Matching a target band gap in ZrMnO3 (R3c) by varying the biaxial strain in the (0001) plane

The question here is at which biaxial strain in the (0001) plane the band gap of ZrMnO3 (R3c) reaches 1.79 eV, within 0.01 eV. We answer it with PBE calculations in VASP 6.6.1. The available settings for this search are -3, -2, -1 and 0 %, so the answer has to be taken from these alone.

A first calculation at 0 % gives a value of 1.97 eV.

Since the value from the first run is too high and that run already used the end of the range, every remaining candidate lies on one side. The next candidate, −2 %, gives 1.79 eV. The search is therefore complete after two runs.